Which of the crystals of space group P4mm that contain oxygen has the wanted elastic constant C12

Among 11 crystals of space group P4mm that contain oxygen, the question is which has an elastic constant C12 of 76.9 GPa, within 2.0 GPa. To answer it, candidates are calculated in turn with MACE-MPA-0 in MACE. Values of the volume per atom for all candidates, known from earlier calculations, are given here.

\begin{tabular}{lr}
\hline
candidate & volume per atom (Å³) \\
\hline
LaInCu2Te2O2 & 19.70 \\
ZrNbPb2O6 & 14.67 \\
HfNbPb2O6 & 14.55 \\
CoBiSO2 & 15.99 \\
Ba2TiPbO6 & 15.05 \\
BaYCuRuO5 & 13.40 \\
RbKNb2O6 & 16.77 \\
Mg2ZnCuO4 & 9.82 \\
TiNbPb2O6 & 13.81 \\
CuBiO2 & 15.43 \\
ZrTi2Pb3O9 & 14.74 \\
\hline
\end{tabular}

To choose among the candidates, we use what earlier results for crystals of space group P4mm that contain oxygen show: a larger volume per atom mostly comes with a lower elastic constant C12.

First calculated is CoBiSO2, and the result is 63.8 GPa. The result falls short, and the next choice is ZrTi2Pb3O9, whose volume per atom of 14.74 Å³ is smaller. It yields 79.7 GPa. The last two points, on a straight line, reach the target at a volume per atom near 14.96 Å³. The nearest candidate still untried is Ba2TiPbO6 (15.05 Å³), which gives 78.0 GPa. That is within the tolerance of the target, and this crystal is the one we wanted.